We seek, among 8 crystals that contain silicon, a crystal whose elastic constant C11 is 80 GPa to within 10 GPa. Each candidate is calculated in turn using PBE+D3(BJ) in CP2K. Earlier calculations give the following values of volume per atom for the candidates.

| candidate | structure | volume per atom (Å³) |
|---|---|---|
| SiGe9 | I-4m2 | 23.0 |
| CaIn2Si2 | P4mm | 27.4 |
| BaSi2 | P6/mmm | 24.2 |
| ZnSiN2 | R3m | 10.6 |
| BaAlSi | P-6m2 | 27.0 |
| Ba3Si | P6_3/mcm | 55.0 |
| ZnSiN2 | P3m1 | 10.5 |
| Ba3Si2 | P4_32_12 | 32.8 |

The choice is guided by a trend seen in earlier results for crystals that contain silicon: a larger volume per atom mostly comes with a lower elastic constant C11.

We begin with ZnSiN2 (P3m1) and obtain 308 GPa. This result is too high. A crystal with a larger volume per atom is tried next. That is Ba3Si2, with a volume per atom of 32.8 Å³. It gives 53 GPa. The line through the two most recent results reaches the target near a volume per atom of 30.4 Å³. We take CaIn2Si2 (27.4 Å³) and obtain 77 GPa. The search therefore ends with this crystal.